The task is to find the strain along [010] under uniaxial stress at which Nb2W2As3P5 (Cm) has a density of 8.009 g/cm³, within 0.009 g/cm³. Each trial is an r2SCAN calculation in VASP 6.6.1. Only the settings -2, -1, 0, +1 and +2 % can be computed. Intermediate values are not available.

At 0 % the calculation gives 7.960 g/cm³. Our value is too low at this stage. Since stretching a crystal usually lowers its density, the next setting to try is -1 %, and it gives 8.007 g/cm³. This meets the target of 8.009 g/cm³ within the tolerance, and the search ends after two runs.